### Searching films that contain caesium for a target ionisation energy

We look for a crystal with an ionisation energy of 4.5 eV, give or take 0.1 eV, among 8 films that contain caesium. Each candidate is calculated in turn with LDA in GPAW 26.7.0. We took the structures as relaxed with PBEsol and did not relax them again.

From earlier calculations, the band gap of each candidate is already known. The values are listed below.

```
candidate        crystal structure                     film  band gap (eV)
CsInSe3(100)                P2_1/c                    8.0 Å            1.7
CsKPtC2(11-20)                   –  10 Å, Cs at the surface            0.9
CsKZn2P2(11-20)                  –   8 Å, Cs at the surface            1.1
CsGaSe3(010)                P2_1/c                   12.8 Å            1.8
CsLuS2(11-20)             P6_3/mmc                    9.9 Å            1.9
CsHgSe(001)                      –   7 Å, Cs at the surface            1.0
Cs2RbKS6(010)                   Cm                   11.4 Å            1.3
CsTlICl(110)                  P4mm                   17.1 Å            2.5
```

Among films that contain caesium, a larger band gap mostly goes with a higher ionisation energy, according to earlier results. This guided which candidate to try next.

1. The first candidate is CsKZn2P2(11-20), and its ionisation energy comes out as 3.2 eV.
2. To bring the value up, we take CsGaSe3(010), which has a larger band gap (1.8 eV). This gives 4.5 eV.

That matches the target of 4.5 eV, and the search stops after two runs.